At which thickness of a film with (0001) faces does the surface energy of WSiGe (P3_212) come to 1.873 J/m²? The tolerance is 0.010 J/m². To answer this, I ran PBEsol calculations in CP2K. The calculations can only be done at 4.5, 6.7, 8.9 and 11.1 Å.

I started at 6.7 Å. This gives 1.817 J/m². The result is below the target. With only one run, the direction is not yet known. A second run at 8.9 Å gives 1.716 J/m².

The last change took the value further from the target. The next setting, 4.5 Å, lies in the opposite direction. It gives 1.879 J/m². This result is within the tolerance of the target. The search ends here.

The table below lists all runs described above, in the order they were made.

| thickness (Å) | surface energy (J/m²) |
|---|---|
| 6.7 | 1.817 |
| 8.9 | 1.716 |
| 4.5 | 1.879 |